BaF2 (fluorite): the share of F replaced by Cl that gives a chosen maximum zone-centre vibration frequency

For BaF2 (fluorite), the share of F replaced by Cl is sought at which the maximum zone-centre vibration frequency equals 207.2 cm⁻¹ to within 4.0 cm⁻¹. The runs use PBEsol in Quantum ESPRESSO 7.5. Calculations can be done at 0, 25, 62.5, 75 and 100 % and at no other setting.

A first calculation at 100 % yields 189.9 cm⁻¹. A value that is too low at the outermost setting leaves a single direction open. The search therefore continues with 75 % and obtains 208.2 cm⁻¹. The result lies close enough to 207.2 cm⁻¹, so the search stops after two runs.